Our aim is to find the biaxial strain in the (001) plane at which Zn3Cd3Te2C2 (Cmm2) has a volume per atom of 21.6 Å³, within 0.1 Å³. To this end we carry out a series of PBE calculations in VASP. The only settings at which we can run the calculation are 0, +1.2, +2.4 and +3.6 %.

We begin at 0 %, where the calculation yields 20.8 Å³. So far the result is too low. Physics tells us that stretching a crystal usually gives it more volume, and following that hint we move to +1.2 %, where the value comes out at 21.1 Å³.

The straight line through the two most recent runs crosses the target at about +3.2 %. Taking the closest available setting, +3.6 %, we find 21.6 Å³. At +3.6 % we have 21.6 Å³, close enough to 21.6 Å³, and the search is complete after three runs.